Reaching a target volume per atom in Al3Cu3N2F6 (P-4m2) by varying the pressure

At which pressure does the volume per atom of Al3Cu3N2F6 (P-4m2) come to 10.44 Å³, within 0.04 Å³? This is determined here by calculations with PBE, carried out in Quantum ESPRESSO 7.5. Runs can be performed at 0, 2, 4 and 8 GPa, and at no settings in between.

At 0 GPa, the first calculation gives a value of 10.86 Å³.

At this point the result is too high. It is known that pressure lowers the volume per atom. This points the search toward 4 GPa, where the value is 10.44 Å³. That value is close enough to the target of 10.44 Å³, and no further runs are needed.